Finding a crystal with a target effective hole mass among crystals that contain indium

Goal: find, among 13 crystals that contain indium, one with an effective hole mass of 2.5 mₑ (±0.1 mₑ). Each candidate is calculated in turn with r2SCAN in VASP 6.6.1. The crystal structures used here were relaxed with PBEsol first. Previous calculations provide the band gap for each candidate, listed below.

| candidate | band gap (eV) |
|---|---|
| YInSi2O7 (C2) | 4.347 |
| YSc6InN8 (C2/m) | 0.769 |
| YSc2InN4 (R3m) | 1.142 |
| NaInW2O8 (P2) | 3.442 |
| LiInTe2 (P3m1) | 0.356 |
| Y2ScInN4 (R3m) | 1.242 |
| ScZnInO4 (R3m) | 2.361 |
| Al2GaInP4 (Cm) | 1.743 |
| K2AlInTe4 (I-42m) | 1.626 |
| ScInO3 (C2/m) | 3.560 |
| Na2ScInF6 (Fm-3m) | 2.652 |
| Sc2AlInN4 (R3m) | 1.470 |
| NbInGe2O6 (P4/mmm) | 1.030 |

Earlier results for crystals that contain indium show that a larger band gap mostly goes with a larger effective hole mass, which guides the choice here. Starting with ScInO3: 2.7 mₑ. Above the target. A smaller band gap is tried with NaInW2O8 (3.442 eV), which gives 2.5 mₑ. It matches 2.5 mₑ, which ends the search after two runs.